Picking from crystals of space group C2 a crystal with the right maximum zone-centre phonon frequency without LO shift

Among 14 crystals of space group C2, the aim was to find one whose maximum zone-centre phonon frequency without LO shift is 1042 cm⁻¹, give or take 30 cm⁻¹. Each candidate was calculated in turn with SevenNet-0, using SevenNet.

Here are the volumes per atom of the candidates, as known from previous calculations:

```
candidate,volume per atom (Å³)
Al6SbAs2P3,22.849
AlGaN2O8,11.236
CoCu,11.432
LiScN2O7,10.157
HfCdSi2O7,12.558
Si3GeC2,13.312
LuScSi2O7,12.239
ZrHf5S2,20.712
ZrHfN2,12.000
ZrSi3Ge2N8,11.300
Nb4AsP3,16.696
LiScBi2O7,14.076
Al8CoCu3,14.618
MgZnCo2F10,12.621
```

Earlier results for crystals of space group C2 show that those with a larger volume per atom mostly have a lower maximum zone-centre phonon frequency without LO shift, and I used that to guide the choice. The search began with Al6SbAs2P3, giving 390 cm⁻¹. With the result too low, I turned to Nb4AsP3, which has a smaller volume per atom (16.696 Å³), and obtained 333 cm⁻¹. The value for Nb4AsP3 moved away from the target rather than towards it, a sign that the volume per atom alone doesn't decide things. Since the result is below the target, I picked LiScN2O7, whose volume per atom is smaller, at 10.157 Å³. It came out at 1127 cm⁻¹. Fitting a straight line to the last two results gives a volume per atom of 10.857 Å³ or so for the target. Among the rest, AlGaN2O8 is closest at 11.236 Å³, and its value came to 1030 cm⁻¹. This crystal fits the target, so no further candidates needed checking.